This section searches for the biaxial strain in the (110) plane that gives Al2RuMo5 (P-4m2) a strain normal to the plane of 0.99 %, with a tolerance of 0.20 %. All runs use SevenNet-0, as implemented in SevenNet 0.13.0. The available settings are limited to -1.6, -0.8, +0.8 and +1.6 %.

At -1.6 %, the first run yields 1.81 %.

The value so far is too high. Since a crystal that is stretched in a plane usually gets thinner across it, the next setting is +0.8 %, which gives -0.87 %.

From a linear estimate through the last two points, the target lies at about -0.87 %. The run at the nearest available setting, -0.8 %, gives 0.89 %.

With this result inside the tolerance, the search is complete after three runs.